### Which of the crystals of four elements has the wanted minimum direct gap

The question was which of these 10 crystals of four elements has a minimum direct gap of 5.7 eV, give or take 0.2 eV. I ran the candidates one by one with G0W0@PBE in VASP. All crystal structures come from an earlier relaxation with r2SCAN. The mean atomic mass is already known for every candidate. Here it is:

| candidate | mean atomic mass (u) |
|---|---|
| BaCaTi2O6 (P4/mmm) | 37 |
| Ba2TiPbO6 (Fm-3m) | 63 |
| AlInAsP (Pmm2) | 62 |
| CaTiAl2O6 (R32) | 24 |
| Ti2SnPbO6 (P4/mmm) | 52 |
| Rb2NbBiO6 (Fm-3m) | 57 |
| NaHf2BiO6 (P4/mmm) | 68 |
| Zn3CdTe2Se2 (Pm) | 90 |
| ZrHfGe2O8 (P2) | 45 |
| La2AlInO6 (R-3) | 52 |

For crystals of four elements, earlier results show a clear trend. A higher mean atomic mass usually means a smaller minimum direct gap. So I picked candidates with that in mind.

1. I started with NaHf2BiO6, which gave 3.6 eV.
2. That is too low, so I picked a crystal with a lower mean atomic mass: ZrHfGe2O8, at 45 u. It gave 5.6 eV.

That matches 5.7 eV within the tolerance. This is the one. It took two runs.